## Screening crystals that contain vanadium for a target bulk modulus

The task here is to pick out, from 9 crystals that contain vanadium, one with a bulk modulus of 173.4 GPa to within 7.0 GPa. The bulk modulus is calculated one crystal after another, using PET-OMat-S in UPET 0.3.1. The table lists the volume per atom of each candidate, known from previous calculations.

| candidate | volume per atom (Å³) |
|---|---|
| VCrP2 (P-3m1) | 12.758 |
| ScVAs2 (R-3m) | 18.174 |
| VGaCu2Se4 (I-4) | 22.490 |
| CaV2As2 (P-3m1) | 19.727 |
| Ti2Ta2VN5 (P-6m2) | 10.065 |
| Zr2V3Zn (R-3m) | 16.656 |
| ZrTiVSi6 (P2) | 14.555 |
| ZrNb4VN6 (P3m1) | 10.901 |
| VFe2N3 (P-3m1) | 8.392 |

Past results on crystals that contain vanadium point one way. A larger volume per atom usually comes with a lower bulk modulus, and that helps decide what to try.

VGaCu2Se4 goes first and comes out at 61.7 GPa.

Too low. Going to a smaller volume per atom, I picked ZrTiVSi6 (14.555 Å³), which gives 141.9 GPa.

A straight line through the last two results puts the target at a volume per atom of about 11.438 Å³. Among the remaining candidates, ZrNb4VN6 comes nearest, at 10.901 Å³. It gives 249.1 GPa.

A linear estimate from the two most recent results suggests a volume per atom of approximately 13.481 Å³. The nearest remaining candidate is VCrP2, with 12.758 Å³, which yields 176.5 GPa.

So this crystal is the one, and no further candidates need checking.